ZrC (rock salt): reaching a target entropy at 298 K by varying the share of Zr replaced by Hf

The question here is at which share of Zr replaced by Hf the entropy at 298 K of ZrC (rock salt) reaches 18.9 J/(K·mol of atoms), within 0.2 J/(K·mol of atoms). Calculations with PET-OMAD-S in UPET answer it. Keep in mind that we can only run the calculations at 0, 25, 50, 75 and 100 %, so the answer has to be one of those settings.

At 0 %, the starting point, the result is 17.2 J/(K·mol of atoms). Starting at an extreme setting has a useful consequence here: the value was too low, so every remaining candidate lies on the same side. The next run used 50 % and returned 19.0 J/(K·mol of atoms). This result is within the tolerance, which ends the search. By interpolation between the runs, the setting for exactly 18.9 J/(K·mol of atoms) is about 47.2 %.